Searching crystals of space group Amm2 for a chosen effective electron mass

Out of 8 crystals of space group Amm2, which one comes to an effective electron mass of 0.511 mₑ, within 0.010 mₑ? We check the candidates one after another with PW91 in GPAW. The atomic positions and cell shapes come from an earlier relaxation with PBE.

The table below collects the minimum direct gap of each candidate, taken from earlier calculations.

\begin{tabular}{lr}
\hline
candidate & minimum direct gap (eV) \\
\hline
ZrGeO3 & 3.05 \\
GeSiO3 & 2.97 \\
Na4SeS & 1.36 \\
Ag4SeS & 0.73 \\
HfGeO3 & 3.06 \\
GeSnO3 & 2.13 \\
Mg2Zn2SeS3 & 2.07 \\
KLaHf2O6 & 3.82 \\
\hline
\end{tabular}

The choice is guided by a pattern seen earlier in crystals of space group Amm2. Those whose minimum direct gap is larger mostly have a larger effective electron mass. The first candidate is ZrGeO3, with an effective electron mass of 0.604 mₑ. The value lies above the target. A crystal with a smaller minimum direct gap should help, so GeSiO3 (2.97 eV) is next, giving 0.574 mₑ. The result is above the target, so we turn to a crystal with a smaller minimum direct gap, namely GeSnO3 (2.13 eV), which gives 0.357 mₑ. Here the search runs out of options. The results and the rule behind the search agree that the minimum direct gap should lie between 2.13 eV and 2.97 eV, and no candidate we have not yet tried comes within those bounds. For comparison, GeSiO3 got closest, at 0.574 mₑ.